Searching among crystals of four elements for a given maximum zone-centre phonon frequency without LO shift

Our search covers 13 crystals of four elements. The target is a maximum zone-centre phonon frequency without LO shift of 370.5 cm⁻¹ with a tolerance of 20.0 cm⁻¹. Each step is one calculation with SevenNet-0 in SevenNet.

The table below gives the mean atomic mass of each candidate, which is known in advance.

```
candidate    structure  mean atomic mass (u)
Ba2ZrRuO6        Fm-3m                    56
MgZn6CdS8        P-42m                    49
Hf3Mo3C2N4       P-3m1                    75
La2NiSiO6       P4/mmm                    46
MnAlFeSb          P2_1                    65
TaCo5IrMo         Amm2                    95
RbKAl2Br8         Cmmm                    68
La2YAl3O9         Cmmm                    39
BaZr2GeO6         Pmm2                    49
Al3Ga2As2P3         Cm                    46
ZrGe2SnO6         I4mm                    45
ScInCu2O4        P-3m1                    44
BaSr2Ti3O9       P-3m1                    40
```

In earlier results for crystals of four elements, crystals with a higher mean atomic mass mostly show a lower maximum zone-centre phonon frequency without LO shift. The choice of candidate follows this trend. We start the search with BaSr2Ti3O9 and obtain 756.0 cm⁻¹. We are above the target, so the next crystal should have a higher mean atomic mass. RbKAl2Br8 fits, with 68 u, and gives 369.9 cm⁻¹. This crystal meets the target of 370.5 cm⁻¹. The search took two runs.